To find a crystal with a density of 5.1 g/cm³, within 0.2 g/cm³, among 11 crystals that contain oxygen, the candidates are calculated successively with SevenNet-0 in SevenNet 0.13.0.

The mean atomic mass of each candidate, already known, is listed in the following table.

| candidate | mean atomic mass (u) |
|---|---|
| BaCaRu2O6 (P4/mmm) | 47.55 |
| ZnCd2O3 (P-6m2) | 56.37 |
| Zn3SnO4 (P3m1) | 47.36 |
| Mg2SeSO8 (Amm2) | 23.97 |
| MgZn3O4 (Pmn2_1) | 35.56 |
| VSbO4 (I-4m2) | 39.45 |
| Nb2GaInO8 (P2) | 41.53 |
| CsNaTa2O6 (Amm2) | 61.38 |
| Li2ScVO4 (P2/m) | 21.72 |
| Sr2CoReO6 (I4/m) | 51.64 |
| ZnPt3S4O2 (Amm2) | 81.09 |

For crystals that contain oxygen, earlier results suggest that a higher mean atomic mass usually accompanies a higher density, and the candidates are chosen with this in mind.

1. The first candidate is ZnCd2O3, for which the density comes out as 6.3 g/cm³.
2. To lower the result, the search moves to a lower mean atomic mass, selecting VSbO4 (39.45 u). The value obtained is 5.0 g/cm³.

This identifies the crystal sought, and the search concludes after two runs.